Search over the strain along [001] under uniaxial stress for a target band gap in Ge2Se3S (C2)

For Ge2Se3S (C2), the strain along [001] under uniaxial stress required for a band gap of 1.791 eV within 0.004 eV is located by successive PBE+D3 runs in VASP 6.6.1. All structures had been relaxed with PBE prior to these calculations. Calculations are available only at the following settings: -1.6, -0.8, 0, +0.8 and +1.6 %.

At 0 %, the initial calculation yields 1.763 eV.

The value falls short of the target, and the direction of change is not yet known. A run at −1.6 % gives 1.716 eV.

From a straight line through the last two runs, the target lies at about +0.95 %. The run at +0.8 %, the closest available setting, gives 1.783 eV.

Since the previous step was too small, the next setting is +1.6 %, with 1.802 eV.

The target of 1.791 eV falls between the results of the adjacent settings +0.8 % and +1.6 %, and neither result lies within the tolerance, so no setting qualifies. The best available is +0.8 %, giving 1.783 eV. Interpolating linearly gives an estimate of about +1.14 %.